13 crystals that contain indium are candidates. Goal: volume per atom 22.695 Å³ within 0.600 Å³. The volume per atom of each is computed in turn with SCAN in VASP 6.6.1.

The mean atomic mass of each candidate is already known:

| candidate | structure | mean atomic mass (u) |
|---|---|---|
| In2PN | P3m1 | 68.66 |
| AlIn6Sb3As4 | R3m | 98.63 |
| Al3GaIn4N8 | Cm | 45.13 |
| In4As3P | P-43m | 89.38 |
| Sc3InN4 | P-43m | 38.21 |
| ScAl2InN4 | P2/m | 33.72 |
| GaIn5As6 | P-4m2 | 91.11 |
| InSe | rock salt | 96.90 |
| NaInF4 | R-3m | 35.63 |
| Ga5InSb3As3 | Cm | 87.79 |
| InAgBi2 | P-6m2 | 160.16 |
| In3AsPN | P3m1 | 77.39 |
| AlGaIn2N4 | P-4m2 | 47.80 |

For crystals that contain indium, earlier results indicate that mean atomic masses and volumes per atom mostly rise together. Candidates are chosen accordingly.

InSe is calculated first: 25.137 Å³. Above target. Ga5InSb3As3, whose mean atomic mass is lower at 87.79 u, gives 26.536 Å³. For Ga5InSb3As3 the result moved the wrong way. This shows that mean atomic mass alone does not determine the outcome. The search continues. A candidate with a lower mean atomic mass should bring the value down. The next one is In2PN, whose mean atomic mass is 68.66 u, and it gives 20.232 Å³. Linear estimate: target at mean atomic mass ≈ 76.13 u. The closest remaining candidate, In3AsPN at 77.39 u, gives 22.814 Å³. With a target of 22.695 Å³, this crystal meets the criterion, and no further crystals are needed.